Target: a volume per atom of 14.10 Å³, within 1.00 Å³, among 15 crystals of four elements. Calculations run one candidate at a time, with PBE in GPAW 26.7.0.

Known mean atomic mass of each candidate:

| candidate | structure | mean atomic mass (u) |
|---|---|---|
| Cs2CaSnBr6 | P4/mmm | 90.40 |
| CaMgC2O6 | R-3 | 18.44 |
| Ta2SbPS2 | Cm | 96.46 |
| Li4Ge2Se5S | P1 | 49.99 |
| HfNb2Mo2C5 | Imm2 | 61.63 |
| Cs2SnPbI6 | Pmn2_1 | 135.31 |
| NaLiAu2Te2 | P-3m1 | 113.18 |
| ScMn2BiO6 | R3 | 45.98 |
| Bi4PBrO4 | C2/m | 101.08 |
| ZrSi2GeO8 | P2/m | 29.00 |
| NiCu2AuSn4 | P3m1 | 107.20 |
| Ca2ZrSnO6 | P4/mmm | 38.61 |
| Ti3CoPd2Ge3 | Amm2 | 70.36 |
| NiPdSiGe | Pm | 66.46 |
| Ba4H3Cl4F | I-42m | 59.43 |

In crystals of four elements, mean atomic mass is a useful guide, since earlier results mostly pair a higher mean atomic mass with a larger volume per atom.

The first candidate is Ba4H3Cl4F. Its volume per atom comes out as 23.90 Å³. The value lies above the target. A lower mean atomic mass is called for, and ZrSi2GeO8, at 29.00 u, gives 9.70 Å³. A straight line through the last two results puts the target at a mean atomic mass of about 38.43 u. Of those left, Ca2ZrSnO6 comes nearest (38.61 u) and gives 13.71 Å³. This is the crystal sought, and the search ends.